# Screening crystals of three elements by mean nearest-neighbour distance

Among 12 crystals of three elements, one with a mean nearest-neighbour distance of 2.55 Å, within 0.02 Å, is sought. Each candidate gets a separate PBEsol calculation in Quantum ESPRESSO.

For guidance, the mean atomic mass of each candidate is given here.

```
candidate           mean atomic mass (u)
Y3InN4 (Pm-3m)                      54.7
GePbH8 (Amm2)                       28.8
Mg3CdO4 (P-43m)                     31.2
SrLi4N2 (I4_1/amd)                  20.5
Ca3MgO4 (Pm-3m)                     26.1
Mg3ZnSe4 (P3m1)                     56.8
Ta4C3N (Pm-3m)                      96.7
Na2TiCl6 (Fm-3m)                    34.1
Fe3Ni3Pt2 (P4mm)                    91.7
Si2GeC (Pmn2_1)                     35.2
Al4CuRu (P2_1/m)                    45.4
ScAl5N6 (P-4m2)                     22.0
```

The choice draws on earlier results for crystals of three elements: there, a higher mean atomic mass usually comes with a larger mean nearest-neighbour distance.

The search starts with Ca3MgO4, which gives 2.33 Å.

Since the result lies below the target, Si2GeC comes next, with a higher mean atomic mass of 35.2 u. Its value is 2.01 Å.

The result for Si2GeC moved away from the target, against the rule of thumb, so the mean atomic mass is not all that counts. The search goes on. A higher mean atomic mass should raise the result, so Mg3ZnSe4 (56.8 u) follows and gives 2.52 Å.

Too low, so the search moves to a higher mean atomic mass and takes Fe3Ni3Pt2 (91.7 u), which yields 2.54 Å.

That matches the target of 2.55 Å, so this is the crystal sought. The search ends after four runs.